In this example, runs with r2SCAN in VASP 6.6.1 are made at different settings of biaxial strain in the (001) plane until the band gap of NaTaO3 (cubic perovskite) lies within 0.01 eV of 2.77 eV. For this question, the available settings are 0, +1, +2 and +3 % only.

Starting at +3 %, the calculation gives 2.55 eV. Since the first run sat at the end of the available range and fell short of the target, the remaining candidates all lie on one side. +2 % is taken next and yields 2.62 eV. From a linear estimate based on the last two runs, the target should be reached at roughly -0.1 %. The nearest available setting is 0 %, so the next run is made there. It gives 2.76 eV. This agrees with the target of 2.77 eV to within the tolerance, which ends the search after three runs.